Determination of the biaxial strain in the (001) plane that yields a prescribed volume per atom in Ti2SiGe (Pmmm)

Calculations with PBE in Quantum ESPRESSO 7.5 are used to find the biaxial strain in the (001) plane for which Ti2SiGe (Pmmm) attains a volume per atom of 15.599 Å³, to within 0.020 Å³. The settings considered here are restricted to 0, +1, +2 and +3 %.

The first run, at +1 %, yields 15.554 Å³.

It is known that stretching a crystal usually gives it more volume. With the current value too low, the calculation was therefore repeated at +3 %, which yielded 15.646 Å³.

A linear estimate from the last two runs places the target near +2.0 %. The closest setting available is +2 %, and it yields 15.630 Å³.

Between the neighbouring settings +1 % and +2 %, the computed values pass the target of 15.599 Å³, but neither is within the tolerance. The smallest deviation is found for +2 %, at 15.630 Å³. Interpolating linearly between the two gives an estimate of about +1.6 % for the target.

For reference, the runs discussed above are collected in the table below in the sequence in which they were carried out.

```json
[
  {"strain (%)": 1, "volume per atom (Å³)": 15.554},
  {"strain (%)": 3, "volume per atom (Å³)": 15.646},
  {"strain (%)": 2, "volume per atom (Å³)": 15.630}
]
```